To find which of 12 crystals of space group R-3 has a band gap of 3.62 eV within 0.20 eV, candidates are calculated singly with LDA in FLEUR MaX-R8.1. Structures used here come from an earlier relaxation with PBEsol.

Known values of the mean atomic mass for all candidates are given below.

```
candidate,mean atomic mass (u)
Zr3Hf3C2N2,86.12
MgGeO3,28.99
NbAl10Mo,38.22
CdSnO3,55.82
MgSnO3,38.20
Li8PbO6,23.91
TaAl10Cu,42.86
Ba2LaRuO6,61.06
MgSiO3,20.08
ZnPtF6,46.81
Hf3CN,112.30
Li8ZrO6,16.18
```

Earlier data on crystals of space group R-3 show that the band gap is mostly smaller where the mean atomic mass is higher. This holds for crystals of space group R-3 and directs the search.

For Ba2LaRuO6, the first candidate, the band gap comes out as 0.00 eV.

With the value too low, the next candidate is Li8ZrO6, with a lower mean atomic mass (16.18 u). It yields 4.94 eV.

A linear estimate from the last two results gives a mean atomic mass of about 28.17 u. Of the remaining candidates, MgGeO3 (28.99 u) is closest. It yields 3.88 eV.

The last two results, joined by a straight line, point to a mean atomic mass of about 32.13 u. MgSnO3, at 38.20 u, is the closest left and gives 2.68 eV.

The results so far and the rule guiding the search place the wanted crystal at a mean atomic mass between 28.99 u and 38.20 u. No untried candidate falls in this range. The closest result was that of MgGeO3, at 3.88 eV.